Which of the crystals that contain tantalum has the mean nearest-neighbour distance we want?

Which of 13 crystals that contain tantalum has a mean nearest-neighbour distance of 1.982 Å, within 0.030 Å? I calculate the mean nearest-neighbour distance with r2SCAN in the unnamed code, one candidate at a time. Below is the mean atomic mass of all candidates, known before the search.

| candidate | structure | mean atomic mass (u) |
|---|---|---|
| Ta2Al3C4 | P6_3/mmc | 54.5 |
| Ta2WMoP4 | Pmm2 | 95.7 |
| Ta4NbC5 | P-6m2 | 87.7 |
| HfTi2TaSi4 | Pmm2 | 70.9 |
| HfTaC | R3m | 123.8 |
| TaNb2MoC2 | P3m1 | 81.1 |
| TaW3 | Cmmm | 183.1 |
| Ta2I | C2/m | 162.9 |
| Ta5Nb3C2N2 | Pm | 103.0 |
| Ta2CN | P4/mmm | 97.0 |
| TiTa5C6 | P-3m1 | 85.4 |
| Sc2TaBiO8 | I-4 | 50.7 |
| Hf2TaC3 | I4/mmm | 95.7 |

Among crystals that contain tantalum, earlier results show that a higher mean atomic mass mostly comes with a larger mean nearest-neighbour distance. So I use the mean atomic mass to decide which candidate to try.

Starting with Ta5Nb3C2N2, I find 2.173 Å. I need a lower value, so I go to a crystal with a lower mean atomic mass. For HfTi2TaSi4, with 70.9 u, I get 2.591 Å. Against the rule of thumb, HfTi2TaSi4 takes me further from the target. The mean atomic mass alone does not decide the result, and I go on. Since the value is too high, I move to Sc2TaBiO8, whose mean atomic mass is lower at 50.7 u. The result is 1.995 Å. So this crystal is the one I wanted, and I stop here.